The target is a surface energy of 0.724 J/m², within 0.070 J/m², among 10 films with (001) faces. Each candidate's surface energy is calculated in turn with PBE in Quantum ESPRESSO 7.5.

The mean nearest-neighbour distance for each candidate, from earlier calculations:

| candidate | crystal structure | film | mean nearest-neighbour distance (Å) |
|---|---|---|---|
| ZrN(001) | rock salt | 11.5 Å | 2.250 |
| Hf2S3O(001) | P2_1 | 13.1 Å | 2.248 |
| CdAg2(001) | Immm | 9.0 Å | 2.886 |
| In(001) | I4/mmm | 13.9 Å | 3.345 |
| Sn(001) | I4_1/amd | 11.3 Å | 3.014 |
| ZrTe(001) | Pnma | 7.0 Å | 2.898 |
| HfO2(001) | Pbca | 10.2 Å | 2.044 |
| Sc2AlN3(001) | Immm | 9.2 Å | 2.059 |
| PtW(001) | Pmma | 15.0 Å | 2.737 |
| SiC(001) | rock salt | 12.2 Å | 2.021 |

Among films with (001) faces, a larger mean nearest-neighbour distance has mostly gone with a lower surface energy in earlier results. That guided the choice here. The first candidate is In(001), with a surface energy of 0.357 J/m². That is too low, so the next candidate has a smaller mean nearest-neighbour distance: Sn(001), at 3.014 Å. It gives 0.407 J/m². Since the value is too low, the next choice is PtW(001), whose mean nearest-neighbour distance is smaller at 2.737 Å. The result is 2.222 J/m². The last two results give a linear estimate of about 2.966 Å for the mean nearest-neighbour distance. Among the remaining candidates, ZrTe(001) is nearest at 2.898 Å. It gives 0.738 J/m². This is the crystal I was looking for, so the search ends here.